The task is to find, among 13 crystals that contain aluminium, one with an elastic constant C44 of 22 GPa, give or take 4 GPa. Each candidate is calculated in turn with AM05 in SIESTA 5.4.2.

The formation energy of every candidate is known from previous calculations. Here they are.

```
candidate,structure,formation energy (eV/atom)
AlNi,R-3m,-0.415
AlN,wurtzite,-1.495
AlInO3,R3m,-2.237
AlSb,wurtzite,-0.098
LiAlSn,half-Heusler,-0.139
Al4AsP3,P-4m2,-0.499
Ba2TaAlO6,Fm-3m,-3.113
AlGaIn2Sb4,P-42m,-0.106
AlCo,CsCl type,-0.635
LiAl5S8,F-43m,-1.107
Al5AuS8,F-43m,-0.903
AlGaSbAs,P3m1,-0.231
YAlN2,R-3m,-1.504
```

For crystals that contain aluminium, the formation energy and the elastic constant C44 tend to move in opposite directions. Earlier results show that a higher formation energy mostly means a lower elastic constant C44. The search follows that hint. The first candidate is LiAlSn. Its elastic constant C44 comes out at 42 GPa. The result is too high. The next pick is AlSb, with a higher formation energy of −0.098 eV/atom. It returns 24 GPa. This crystal matches 22 GPa closely enough. The search is over.